To find out at which pressure the mean nearest-neighbour distance of InSbS4 (Cmmm) equals 2.463 Å within 0.003 Å, a series of PBEsol runs was made in GPAW 26.7.0. We only have calculations at 0, 2, 4, 6 and 8 GPa, so those are the settings to choose from.

Starting at 0 GPa, we get 2.529 Å. So far the result is too high. We know that pressure usually brings the atoms closer together, so the search moves to 2 GPa. That run gives 2.510 Å. Since the last step helped but not enough, we push on to 4 GPa, which gives 2.490 Å.

Drawing a straight line through the last two results puts the target near 6.7 GPa. The nearest setting we can use is 6 GPa, with a result of 2.473 Å. A linear estimate from the last two runs points to about 7.2 GPa. We use 8 GPa, the closest setting available, and get 2.458 Å. Neither 6 GPa nor 8 GPa gives a result within the tolerance, although the target of 2.463 Å lies between them and no setting sits in between. The best available is 8 GPa, which gives 2.458 Å. Drawing a straight line between the two results, the target would be reached at roughly 7.3 GPa.